Dependence of the band gap of La2NCl3 (Ibam) on biaxial strain in the (001) plane, with a search for a set value

Calculations with PBEsol in VASP 6.6.1 serve to establish the biaxial strain in the (001) plane at which La2NCl3 (Ibam) attains a band gap of 3.23 eV, within 0.01 eV. The available runs are restricted to the settings -0.5, 0, +0.5 and +1 %.

Starting at 0 %, the calculation returns 3.28 eV. The result lies above the target. To establish the direction, a second calculation is carried out at +0.5 %, which yields 3.33 eV.

A linear estimate from the last two runs places the target near -0.50 %. The closest setting available, -0.5 %, yields 3.23 eV. This meets the target within the tolerance, and the search is concluded.